Suppose we want the density of MgScSe2I (I-4m2) to be 4.56 g/cm³, within 0.02 g/cm³. At which pressure does this happen? We find out through calculations with LDA, run in SIESTA. Only 0, 1.5, 3, 4.5 and 6 GPa are available as settings for the runs, and any answer must be chosen from among them.

At 0 GPa, the starting point of the search, the result is 4.20 g/cm³. Since the result so far is too low and since pressure raises the density, the sensible next step is 1.5 GPa. Running it gives 4.32 g/cm³.

A linear estimate from the last two runs points to roughly 4.5 GPa. The nearest setting we can use is 4.5 GPa, which gives 4.55 g/cm³. The result lies within the tolerance, which means the search is finished. Reaching 4.56 g/cm³ took three runs.